# Finding a suitable substitution energy among platinum-doped crystals

The aim is to find, among 9 platinum-doped crystals, a crystal with a substitution energy of −1.282 eV, allowing 0.070 eV. Calculations with PBEsol in the unnamed code are done for one candidate after another.

Earlier calculations give the distance to the site's neighbours of each candidate, as listed in the following table.

```
candidate  crystal structure                                                             defect  mean distance to neighbours (Å)
TiAu                  P4/nmm                                         Pt-doped, cell of 32 atoms                            2.951
Ta2Si                 I4/mcm                                         Pt-doped, cell of 24 atoms                            2.639
NiSi                    Pmmn                                         Pt-doped, cell of 32 atoms                            2.551
NiPdSiGe                P2_1                                         Pt-doped, cell of 32 atoms                            2.623
Cr2CuS4               spinel                                         Pt-doped, cell of 28 atoms                            2.382
In2Ni3Se2               R-3m                                         Pt-doped, cell of 28 atoms                            2.429
AlRh               CsCl type                                         Pt-doped, cell of 32 atoms                            2.610
NiSi2               fluorite                                         Pt-doped, cell of 48 atoms                            2.569
ThRu2               I4_1/amd  Pt-doped, +1% biaxial strain in the (001) plane, cell of 24 atoms                            2.717
```

Within platinum-doped crystals, earlier results link a larger distance to the site's neighbours to a lower substitution energy in most cases, which offers a guide for the search. The search starts with Pt-doped In2Ni3Se2, whose substitution energy is found to be −0.110 eV. Being above the target, this result leads us to Pt-doped ThRu2, which has a larger distance to the site's neighbours of 2.717 Å. The calculation returns −1.316 eV. This crystal is therefore the one being looked for, and the search stops.